Tuning the lattice parameter a of SiC (zinc blende) by share of Si replaced by Mo

Calculations with PBE in SIESTA 5.4.2 were used to determine the share of Si replaced by Mo for which SiC (zinc blende) reaches a lattice parameter a of 4.52 Å, within 0.01 Å. The available runs are restricted to 0, 25, 75 and 100 %, and intermediate settings were not computed.

We started at 75 %, which gives 4.63 Å. As the result is too high and the direction is not yet known, a second run at 100 % followed, giving 4.69 Å. The last two runs, joined by a straight line, suggest roughly 29 %, and the nearest setting we could use, 25 %, yields 4.52 Å. The result falls within the tolerance, so no further runs are needed. In total the search took three runs.